Using vdW-DF-C09 in SIESTA 5.4.2, I look for the pressure at which the band gap of CuBiI2Br2 (P2/m) equals 0.474 eV, within 0.010 eV. For the structures themselves I relied on a prior relaxation with PBE+D3(BJ). You can choose among 0, 1.5, 3, 4.5 and 6 GPa, since these are the settings at which runs can be done.

The first calculation is at 0 GPa. It gives 0.333 eV. My first run already used a setting at one end of the range, and its value came out too low. That leaves only settings on one side, so I try 3 GPa next. It gives 0.434 eV.

According to a linear estimate from the last two runs, about 4.2 GPa should hit the target. The nearest available choice is 4.5 GPa. It yields 0.480 eV. Close enough: the search finishes here, after three runs in total.

The table below lists all the runs I have just described, in the order in which I made them.

| pressure (GPa) | band gap (eV) |
|---|---|
| 0 | 0.333 |
| 3 | 0.434 |
| 4.5 | 0.480 |